Calculations with PBE+D3(BJ) in the unnamed plane-wave code are used to find the biaxial strain in the (0001) plane at which the mean nearest-neighbour distance of Ga2TeSe (P-6m2) matches 2.5037 Å, with a tolerance of 0.0020 Å. Runs were possible at -2.4, -1.2, 0, +1.2 and +2.4 % only, and the discussion below is confined to these settings.

The first calculation, at 0 %, gives 2.5115 Å. At -2.4 %, the calculation gives 2.4958 Å. This setting was selected because the preceding value was too high and because stretching a crystal usually moves its atoms apart.

A straight line through the last two results reaches the target at about -1.2 %. The nearest available setting is -1.2 %, which gives 2.5035 Å. This is sufficiently close to the target value of 2.5037 Å, and the search ends here.

In summary, the complete sequence of runs is set out in the following table.

| strain (%) | mean nearest-neighbour distance (Å) |
|---|---|
| 0 | 2.5115 |
| -2.4 | 2.4958 |
| -1.2 | 2.5035 |